For HfO2 (P4_2/nmc), we are looking for the thickness of a film with (100) faces that gives an electron affinity of 2.202 eV within 0.020 eV. Each run is an optB88-vdW calculation in CP2K. Before these calculations, we relaxed all structures with r2SCAN. The available settings are 3.6, 5.3, 7.1 and 8.9 Å, and nothing in between can be run.

The first run, at 5.3 Å, gives 2.451 eV. Since the value is too high and one run can't show the direction, we checked 7.1 Å as well, which gives 2.428 eV. We are heading the right way and need to go further, so the next run is at 8.9 Å. It comes out at 2.198 eV. This is close enough to the target of 2.202 eV, and we stop after three runs.